We're looking among 11 films that contain gallium for one with an ionisation energy of 5.8 eV, to within 0.1 eV. We work through them one by one, using PBEsol in the unnamed code.

Earlier calculations give us the mean nearest-neighbour distance for each candidate, listed here:

| candidate | crystal structure | film | mean nearest-neighbour distance (Å) |
|---|---|---|---|
| Al4GaSb5(100) | Imm2 | 4.3 Å | 2.6103 |
| Sc2GaN3(100) | Cmc2_1 | 16.1 Å | 2.0040 |
| AlGaIn2As3P(010) | Cm | 8.2 Å | 2.4419 |
| Al2GaSb3(11-20) | P3m1 | 8.7 Å | 2.6472 |
| GaHgSbTe(11-20) | R3m | 6.6 Å | 2.6561 |
| Al2GaInSbAs3(010) | Cm | 10.4 Å | 2.4896 |
| AlGaO3(010) | Cc | 8.4 Å | 1.7307 |
| Ga3As2P(11-20) | P3m1 | 5.9 Å | 2.3907 |
| GaAs(11-20) | wurtzite | 12.0 Å | 2.4280 |
| GaN(110) | zinc blende | 8.0 Å | 1.9013 |
| GaIn4Sb5(11-20) | R3m | 6.8 Å | 2.7699 |

Here's a helpful pattern: among films that contain gallium, the mean nearest-neighbour distance and the ionisation energy tend to move in opposite directions. A larger mean nearest-neighbour distance mostly means a lower ionisation energy.

The first candidate is Al4GaSb5(100), which gives 5.1 eV.

Too low. Next is Ga3As2P(11-20), whose mean nearest-neighbour distance is smaller at 2.3907 Å, and it gives 5.1 eV.

Since the result is below the target, we pick GaN(110) with its smaller mean nearest-neighbour distance of 1.9013 Å. That gives 5.8 eV.

So the search stops here: this crystal is the one, found after three runs.